**A search among crystals that contain lanthanum for a target band gap**

The question considered here is which of 11 crystals that contain lanthanum reaches a band gap of 2.53 eV to within 0.10 eV. Calculations in VASP with PBE address it, candidate by candidate.

Earlier calculations provide the volume per atom for every candidate. These values are collected below.

```
candidate           volume per atom (Å³)
NaLaTi2O6 (I-42m)                   11.8
La4S5O (Cm)                         25.8
LaTiAlGeO6 (F-43m)                  11.3
La3InN (Pm-3m)                      27.1
NaSrLaTeO6 (F-43m)                  13.6
LaScTiSnO6 (F-43m)                  12.9
La2AgAu4Pb (R-3m)                   23.9
La2MgO4 (I4/mmm)                    13.8
LaAl3Ag (I4mm)                      21.3
Ba2LaSbO6 (Fm-3m)                   16.7
LaTeCl (Pnma)                       28.7
```

The choice of candidates draws on earlier results for crystals that contain lanthanum, which indicate that a larger volume per atom mostly goes together with a smaller band gap.

The calculation for LaTeCl, taken first, gives 0.89 eV. Since the result falls short of the target, the next candidate is chosen with a smaller volume per atom. This is LaAl3Ag, with a volume per atom of 21.3 Å³, and its calculation yields 0.00 eV. The value obtained for LaAl3Ag moved in the wrong direction, indicating that the volume per atom is not all that governs the result. Since the result falls short of the target, the next candidate is chosen with a smaller volume per atom. This is LaTiAlGeO6, with a volume per atom of 11.3 Å³, and its calculation yields 2.51 eV. The deviation from the target lies within the tolerance. This crystal is accordingly the one sought, found after three runs.